Target: a volume per atom of 14.251 Å³ for SiPbC2 (P3m1), within 0.020 Å³. To get there, the biaxial strain in the (10-10) plane is changed and each run is calculated in the unnamed plane-wave code with PBE. The available settings are -1.5, -1, -0.5 and 0 %, and no others can be run.

Starting at 0 %, the calculation gives 14.348 Å³.

Stretching a crystal usually gives it more volume. With the value too high, that points to -0.5 % as the next setting. Result: 14.237 Å³. This meets the target of 14.251 Å³. Search ends.